Which of 16 crystals of three elements has a band gap of 0.892 eV, within 0.200 eV? We calculated the band gap with WC in PySCF, one candidate at a time. The structures entering these calculations had been optimized with r2SCAN.

The mean atomic mass of each candidate is already known and is listed below.

```
candidate,mean atomic mass (u)
HfSiO4 (Cmmm),45
Al2InAs3 (P3m1),66
InHO2 (Pmn2_1),37
HfSnO3 (cubic perovskite),69
HfGeO3 (R3m),60
HfSiO4 (I4_1/amd),45
CsGaCl3 (cubic perovskite),62
ZnPbS2 (P4mm),84
InAgSe2 (Pmn2_1),95
B2PN (P3m1),17
YHO2 (Pmn2_1),30
Ga3InAs4 (P-43m),78
Ga3AsN2 (P3m1),52
SrSiO3 (cubic perovskite),33
PdIrGe (P4/nmm),124
B2SbAs (Cm),55
```

Earlier results establish a tendency within crystals of three elements: those with a higher mean atomic mass mostly have a smaller band gap. The candidates were chosen with this in mind.

The first candidate, YHO2, gives a band gap of 4.747 eV.

As the result exceeds the target, we turned to a crystal with a higher mean atomic mass, namely ZnPbS2 (84 u), which yields 0.000 eV.

Linear estimation from the two most recent results points to a mean atomic mass of about 74 u. Among the remaining crystals, Ga3InAs4, with 78 u, is closest and gave 0.000 eV.

Since the result is too low, Al2InAs3, whose mean atomic mass is lower at 66 u, was calculated next, giving 0.771 eV.

With the tolerance met, this crystal is identified as the one sought.